At which pressure does the lattice parameter c of RhRu (C2) reach 4.9671 Å, within 0.0030 Å? We answer this with AM05 calculations in VASP 6.6.1. The choice is limited to 0, 4, 8, 12 and 16 GPa, the only settings at which runs can be made.

At 0 GPa, the first result is 5.0209 Å. The value is too high. Since pressure usually shortens the lattice parameters, the next setting to try is 8 GPa, which gives 4.9845 Å. A linear estimate from the last two runs points to about 11.8 GPa, so we run at 12 GPa, the closest setting, and get 4.9678 Å. This is within the tolerance, so the search stops here.